The search covered 14 crystals that contain zirconium, and the aim was a minimum direct gap of 2.23 eV, within 0.10 eV. The minimum direct gap was obtained for each candidate in turn with PBEsol in GPAW 26.7.0. The mean nearest-neighbour distance of each candidate was known from earlier calculations and is listed in the following table.

```
candidate,mean nearest-neighbour distance (Å)
ZrSnPb2Se6 (Cm),2.5913
NaZr2BiO6 (P4/mmm),2.2026
ZrP2S6 (Fdd2),2.0888
ZrO2 (rutile),2.0931
ZrSi5Ge6 (C2),2.4250
Lu2Zr2O7 (Fd-3m),2.1131
ZrPdSn (half-Heusler),2.7302
SrCaZr2O6 (Imm2),2.1416
ZrSnO3 (cubic perovskite),2.2311
Zr2HfTiS8 (P-42m),2.4449
ZrHfN2F2 (P-4m2),2.2180
SrZrHfPbO6 (F-43m),2.2323
ZrSnPb2O6 (R3m),2.1117
Zr2NiPtSn2 (R3m),2.6451
```

Earlier results for crystals that contain zirconium had shown that those with a larger mean nearest-neighbour distance mostly had a smaller minimum direct gap, and this guided the choice.

The first candidate was ZrSnO3, whose minimum direct gap came out at 1.67 eV.

The result fell short of the target, and a candidate with a smaller mean nearest-neighbour distance was chosen, Lu2Zr2O7 at 2.1131 Å. This gave 2.30 eV.

With this, the crystal in question had been found, and the search concluded.